Here it is shown how the strain along [1-100] under uniaxial stress can be found at which the volume per atom of Co2AgAu (P-6m2) equals 14.02 Å³ to within 0.01 Å³. Each run is a calculation with PBEsol in the unnamed plane-wave code. For this question, the settings at which runs can be carried out are 0, +0.75, +1.5 and +2.25 %, and no others.

A value of 13.99 Å³ is found in the first run, which is made at 0 %.

So far the result is too low. It is known that stretching a crystal usually gives it more volume. Accordingly, +1.5 % is tried next, and 14.05 Å³ is obtained.

By a linear estimate through the last two points, about +0.75 % would be needed. The run is therefore made at +0.75 %, the nearest available setting, and gives 14.02 Å³.

The difference from the target, 14.02 Å³, is now within the tolerance, so the search can be ended.